Screening crystals of two elements for a given density

Which of 15 crystals of two elements has a density of 3.22 g/cm³, within 0.50 g/cm³? We answer this by calculating the density of one candidate after another with MACE-MPA-0 in MACE 0.3.16. For each candidate, the mean atomic mass is available in advance, as listed below.

<table>
<tr><th>candidate</th><th>mean atomic mass (u)</th></tr>
<tr><td>HfSi2 (I4/mmm)</td><td>78</td></tr>
<tr><td>Mn3Ga (P6_3/mmc)</td><td>59</td></tr>
<tr><td>NiW3 (Fm-3m)</td><td>153</td></tr>
<tr><td>NiPd (P-3m1)</td><td>83</td></tr>
<tr><td>AgPt (Pm)</td><td>151</td></tr>
<tr><td>CeZn5 (P6/mmm)</td><td>78</td></tr>
<tr><td>Co5Pd2 (C2/m)</td><td>73</td></tr>
<tr><td>MgAl (Imma)</td><td>26</td></tr>
<tr><td>Fe2Ni3 (Immm)</td><td>58</td></tr>
<tr><td>Si2Ge (P-3m1)</td><td>43</td></tr>
<tr><td>Al3Ru2 (P-3m1)</td><td>57</td></tr>
<tr><td>NiMo (Pmma)</td><td>77</td></tr>
<tr><td>W3Mo (Cmcm)</td><td>162</td></tr>
<tr><td>GdMg (CsCl type)</td><td>91</td></tr>
<tr><td>Si3Ge13 (P3m1)</td><td>64</td></tr>
</table>

Earlier results for crystals of two elements link a higher mean atomic mass to a higher density in most cases, and the candidates are chosen accordingly.

We start with Co5Pd2, which gives 9.74 g/cm³. To lower the result, we select MgAl, with a lower mean atomic mass of 26 u. Its value is 2.19 g/cm³. Linear estimation from the last two results points to a mean atomic mass of about 32 u. We take Si2Ge, whose mean atomic mass of 43 u is the closest available, and obtain 3.35 g/cm³. This crystal is therefore the one sought, found after three runs.